**Biaxial strain in the (001) plane as a handle on the mean nearest-neighbour distance of UWB4 (Cmmm)**

In this exercise, the biaxial strain in the (001) plane is varied until the mean nearest-neighbour distance of UWB4 (Cmmm) lies within 0.001 Å of 2.005 Å. The mean nearest-neighbour distance is calculated with PET-OMat-S in UPET 0.3.1. Runs can only be set up at the following settings: 0, +1, +2 and +3 %.

The search begins at +3 %, which gives 2.017 Å. So far the result is too high, and it is known that stretching a crystal usually moves its atoms apart. The search therefore continues with +2 % and obtains 2.013 Å. A straight line through the last two runs reaches the target at about 0.0 %. The nearest available setting is 0 %, which gives 1.997 Å. From a linear estimate based on the last two runs, the target lies near +1.0 %. The closest setting we can use is +1 %, giving 2.005 Å. With 2.005 Å at +1 %, the search is finished after four runs.